### The pressure at which AlB2N3 (Fmm2) reaches a chosen volume per atom

We look for the pressure that brings the volume per atom of AlB2N3 (Fmm2) to 9.800 Å³, allowing a deviation of 0.030 Å³. The runs are r2SCAN+rVV10 calculations carried out in the unnamed code. Calculations are available only at 0, 1, 2 and 3 GPa, so the answer has to be chosen from among these settings.

The first run, at 3 GPa, gives 9.429 Å³. The result up to now is too low. It is known that pressure lowers the volume per atom, so the setting should be changed in that sense, and we therefore try 2 GPa, obtaining 9.596 Å³. On a straight line through the last two points, the target lies at about 0.8 GPa. The closest setting we can use is 1 GPa, and there the result is 9.793 Å³. The result agrees with 9.800 Å³ to within the tolerance, and no further runs are needed.